At which biaxial strain in the (010) plane does the band gap of SnSiO4 (Cmmm) reach 1.6 eV, within 0.1 eV? We answered this with calculations using PBE in GPAW. Calculations are available only at 0, +1, +2 and +3 %, so the answer is limited to these settings.

The first run, at 0 %, gives 1.9 eV. With the first run at an extreme setting giving too high a value, there was only one way to go, and +1 % was run next, giving 1.6 eV. This is within the tolerance, which ends the search after two runs.